## Picking out one of the crystals that contain hafnium by its formation energy

The question is which of 12 crystals that contain hafnium reaches a formation energy of -1.8847 eV/atom, give or take 0.1000 eV/atom. Each candidate gets its own r2SCAN calculation in VASP. Earlier calculations give us the mean nearest-neighbour distance for each candidate, listed here:

| candidate | structure | mean nearest-neighbour distance (Å) |
|---|---|---|
| HfTa4W2C7 | R3m | 2.219 |
| Mg2HfTiO6 | Fm-3m | 2.095 |
| Hf2VC3 | P2/m | 2.217 |
| HfNb2MoAs4 | Pmm2 | 2.615 |
| ZrHfSiGe | Pmmm | 2.720 |
| Hf4Ti2SiGeO16 | P-4m2 | 1.801 |
| BaSrHf2O6 | Imm2 | 2.191 |
| Hf3Ti3C4 | P3m1 | 2.166 |
| HfWO4 | Pc | 2.047 |
| HfSnO4 | I4_1/a | 2.006 |
| ZrHf2GeO8 | Cmmm | 1.984 |
| Zr3HfN4 | P-3m1 | 2.280 |

So to pick the next candidate, we lean on what earlier results show for crystals that contain hafnium: those with a larger mean nearest-neighbour distance mostly have a higher formation energy.

We start with BaSrHf2O6, and its formation energy comes out at -3.7396 eV/atom. Since the result is below the target, we pick HfNb2MoAs4 with its larger mean nearest-neighbour distance of 2.615 Å. That gives -0.7296 eV/atom. Since the result is above the target, we pick Zr3HfN4 with its smaller mean nearest-neighbour distance of 2.280 Å. That gives -1.9532 eV/atom. This crystal fits, and the search ends after three runs.